Tuning the density of Mg3BN3 (P4/mmm) by biaxial strain in the (001) plane

We looked for the biaxial strain in the (001) plane at which Mg3BN3 (P4/mmm) has a density of 2.805 g/cm³, to within 0.009 g/cm³, using r2SCAN in VASP. Only the settings -2, -1, 0, +1 and +2 % were available for the runs.

Starting at −1 %, we obtained 2.857 g/cm³.

Because stretching a crystal usually lowers its density and the last result was too high, the next setting followed directly: +1 %. Its run gave 2.765 g/cm³.

From a linear estimate through the last two runs, the target lay at about +0.1 %. We ran the nearest available setting, 0 %, and got 2.811 g/cm³.

The value was within the tolerance, so we stopped after three runs.